The thickness of a film with (110) faces at which the electron affinity of MgSiN2 (I-42d) reaches 3.00 eV within 0.02 eV is sought. It is determined by PBEsol calculations with GPAW 26.7.0. Calculations can be carried out only at 4.9, 8.1, 11.4 and 14.7 Å.

Starting at 8.1 Å, the result is 2.79 eV. The value is too low. To find which way to go, a run at 14.7 Å is made, giving 2.59 eV. The direction was wrong. A run on the other side, at 4.9 Å, gives 3.01 eV. Since the target is reached within the tolerance, the search is complete.